Using PBEsol in VASP, we looked for the thickness of a film with (001) faces at which the electron affinity of MgF2 (rutile) equals 1.721 eV to within 0.006 eV. The calculations can only be carried out at 4.6, 7.6, 10.7 and 13.7 Å, so the answer has to come from among these settings.

A first run at 4.6 Å comes out at 1.837 eV. Since the extreme setting we began with gave a value that was too high, the search could only proceed in one direction. Running 10.7 Å next gave 1.721 eV. This meets the tolerance, and the search is finished.